Target: formation energy = -0.3280 eV/atom ± 0.0700 eV/atom. Candidates: 12 crystals of space group Cmmm that contain ruthenium. Method: PBE in GPAW, one candidate per run.

The table lists the volume per atom of each candidate as obtained in earlier calculations.

| candidate | volume per atom (Å³) |
|---|---|
| Fe5Pt2Ru | 13.185 |
| Ru3O8 | 11.145 |
| Al3Rh2Ru | 13.573 |
| TiNb3Ru4 | 15.538 |
| Ir2RuWO8 | 11.042 |
| RuWO4 | 11.047 |
| NbRu3O8 | 10.940 |
| IrRu3O8 | 10.652 |
| Ru3PbO8 | 11.648 |
| NiRu | 12.741 |
| TiRuO4 | 10.791 |
| BaSr2Ru3O9 | 12.695 |

The choice is guided by earlier results for crystals of space group Cmmm that contain ruthenium, in which a larger volume per atom was mostly accompanied by a higher formation energy.

Run 1: TiRuO4, -1.9308 eV/atom.

The result falls short of the target. The next candidate has a larger volume per atom: Al3Rh2Ru (13.573 Å³), giving -0.9556 eV/atom.

From a straight line through the two latest results, the volume per atom sought is about 15.363 Å³, so TiNb3Ru4, whose volume per atom of 15.538 Å³ is nearest among those remaining, is calculated next. It gives -0.3461 eV/atom.

With this result the crystal matches the target of -0.3280 eV/atom within the tolerance, and the search stops.